### Searching crystals that contain bismuth for a wanted density

We have 10 crystals that contain bismuth. We want one with a density of 6.77 g/cm³, give or take 0.07 g/cm³. Each candidate is calculated in turn, using rVV10 in the unnamed plane-wave code. To guide the choice, we use the mean atomic mass. It is known for all candidates, as listed below.

```
candidate            mean atomic mass (u)
InGeBi3Te7 (P3m1)                   142.3
BiSbTe3 (C2/m)                      142.7
PbBi2Te2S2 (R-3m)                   134.9
Bi5SbTe3Se3 (P3m1)                  148.9
Bi4Te3S3 (C2/m)                     131.5
Sc3BiTe2Se4 (Cm)                     91.5
InBiI2Br4 (P1)                      112.2
BiSbSe3 (C2/m)                      113.5
BiSbS3 (C2/m)                        85.4
In2Bi2Sb2Te9 (C2/m)                 136.0
```

We can use a trend seen in crystals that contain bismuth. Those with a higher mean atomic mass mostly have a higher density.

We start with BiSbS3. The result is 5.40 g/cm³.

To bring the value up, the next candidate has a higher mean atomic mass: Bi4Te3S3 (131.5 u). The result is 6.76 g/cm³.

So this is the crystal that matches the target of 6.77 g/cm³. The search ends.